This entry seeks a crystal with a density of 4.348 g/cm³, within 0.200 g/cm³, among 12 crystals that contain nitrogen. Each candidate is calculated in turn with PET-OMat-S, using UPET 0.3.1. For all candidates the mean atomic mass is available in advance:

```
candidate    structure  mean atomic mass (u)
GaCo3N           Pm-3m                  52.1
B5P4N               Cm                  19.2
Al6AsN5           P3m1                  25.6
TiPbN2            Ima2                  70.8
Cr2W2PN3          P3m1                  68.1
TiTaNb5N7         I4mm                  56.5
Si9Ge3N16           P1                  24.8
HfSi5N8             Pm                  30.8
ScAlB2N4          P3m1                  18.7
Ga4In2As3N3       P3m1                  64.6
Zr2MoN3          P-3m1                  53.4
Al3GaAsN3         Amm2                  33.5
```

Earlier results for crystals that contain nitrogen show that those with a higher mean atomic mass mostly have a higher density. This guides the choice of candidate.

1. The first calculation, for B5P4N, yields 3.036 g/cm³.
2. With the result below the target, HfSi5N8 follows, having a mean atomic mass of 30.8 u, which is higher. Its result is 4.396 g/cm³.

That result is within the tolerance, and this crystal is therefore the one sought.